**The band gap of Si10GeSn5 (P2) as a function of biaxial strain in the (100) plane**

For Si10GeSn5 (P2), which biaxial strain in the (100) plane brings the band gap to 0.32 eV, give or take 0.01 eV? We find out by running HSE06 in VASP. The geometries come from an earlier relaxation with r2SCAN. In this set of calculations, runs are possible at -1, 0, +1 and +2 % and nowhere in between.

We start at 0 % and get 0.48 eV. This lies above the target. To see which way the value moves, we run at +1 % as well and get 0.42 eV. Drawing a straight line through the last two results, we expect the target at about +2.7 %. At +2 %, the nearest setting we can use, the result is 0.32 eV. That meets the target, so we stop after three runs.

All runs so far, listed in the order they were done:

| strain (%) | band gap (eV) |
|---|---|
| 0 | 0.48 |
| 1 | 0.42 |
| 2 | 0.32 |